**A worked example: screening crystals of four elements by band gap**

Which of these 12 crystals of four elements has a band gap of 3.3 eV, to within 0.1 eV? To find out, we calculate the band gap for one candidate at a time, using revPBE in Quantum ESPRESSO. The atomic positions and cell shapes come from an earlier relaxation with PBEsol.

The following table gives the mean atomic mass of each candidate. These values are known before the search begins.

| candidate | structure | mean atomic mass (u) |
|---|---|---|
| SiGeSn2O8 | Cmmm | 38.84 |
| SiGeSn2Se8 | Cmm2 | 80.83 |
| AlGaIn2As4 | Cm | 78.25 |
| Co2Pt2Si3Ge | Pm | 83.11 |
| SrCaZr2O6 | Amm2 | 40.61 |
| Li2TaNbO6 | C2 | 38.37 |
| La2Ni4Si3Ge | Amm2 | 66.95 |
| Sr2CrAgO4 | P4/mmm | 49.89 |
| Zr2HfSiO8 | P-4m2 | 43.08 |
| AlBSbN | Pmm2 | 43.39 |
| BaTiSO2 | P4/mmm | 49.85 |
| SiGeSn2O8 | Cmm2 | 38.84 |

Earlier results for crystals of four elements show that those with a higher mean atomic mass mostly have a smaller band gap. We can use this to guide our choice among the candidates. We begin the search with SrCaZr2O6. The result is 3.7 eV. To bring the value down, a crystal with a higher mean atomic mass is needed. AlBSbN, with a mean atomic mass of 43.39 u, gives 0.0 eV. Since the value is too low, a crystal with a lower mean atomic mass is chosen next. This is Zr2HfSiO8, with 43.08 u, and it gives 1.9 eV. Here the search stops without a result. If we follow the rule that guided it and look at the values gathered so far, the mean atomic mass we are after should be between 40.61 u and 43.08 u. No untried candidate sits inside those bounds. Of all the crystals we computed in three runs, SrCaZr2O6 came closest, with a value of 3.7 eV.